The aim here is to find the pressure at which Si3N4 (P6_3/m) has a lattice parameter a of 7.5170 Å, within 0.0040 Å. The calculations use r2SCAN in the unnamed plane-wave code. We only have calculations at 0, 3, 6 and 9 GPa, so those are the settings to choose from.

We start at 0 GPa, which gives 7.6056 Å. So far the result is too high. We know that pressure usually shortens the lattice parameters, so the search moves to 3 GPa. That run gives 7.5752 Å. A straight line through the last two runs reaches the target at about 8.7 GPa. The nearest available setting is 9 GPa, which gives 7.5185 Å. This lands within the tolerance around the target of 7.5170 Å, so no further runs are needed.

Here are all the runs described above, in the order they were made.

```
pressure (GPa)   a (Å)
0               7.6056
3               7.5752
9               7.5185
```